Tuning the volume per atom of HfSi (Pnma) by strain along [100] under uniaxial stress

At what strain along [100] under uniaxial stress would the volume per atom of HfSi (Pnma) reach 17.087 Å³, within 0.020 Å³? Calculations with MACE-MPA-0 in MACE were used to find out. Only a fixed set of settings was available for the simulations: -2, -1, 0, +1 and +2 %.

At 0 %, the starting point, the result was 17.023 Å³. With the current value too low, the search drew on a basic fact: stretching a crystal usually gives it more volume. Following it, the next run was made at +1 % and gave 17.101 Å³. The value was within the tolerance of the target, which ended the search after two runs.